Here the question is which of 8 crystals that contain aluminium gives a formation energy of -0.280 eV/atom. A deviation of 0.020 eV/atom is allowed. The formation energy is calculated candidate by candidate, using PBEsol+D3 in GPAW 26.7.0. The mean atomic mass is already available for all candidates. The table gives it.

\begin{tabular}{lrr}
\hline
candidate & structure & mean atomic mass (u) \\
\hline
Al2SeS & R3m & 41.25 \\
AlGaInSb3 & P3m1 & 96.13 \\
Al6AsP5 & P3m1 & 32.64 \\
AlGaInAs3 & P3m1 & 72.72 \\
AlGaInP3 & P3m1 & 50.74 \\
AlGaInN3 & P3m1 & 42.26 \\
ZnAlGaSe4 & I-4 & 68.28 \\
AlSb & zinc blende & 74.37 \\
\hline
\end{tabular}

The choice is guided by earlier results. In crystals that contain aluminium, the mean atomic mass and the formation energy mostly rise together. A higher mean atomic mass points to a higher formation energy.

The first candidate is Al6AsP5. Its formation energy comes out at -0.543 eV/atom. The value is too low. The next crystal, AlGaInP3, has a higher mean atomic mass: 50.74 u. It gives -0.365 eV/atom. The result is below the target. A crystal with a higher mean atomic mass is needed. AlGaInAs3 has a mean atomic mass of 72.72 u, and it gives -0.280 eV/atom. This is the crystal we were looking for.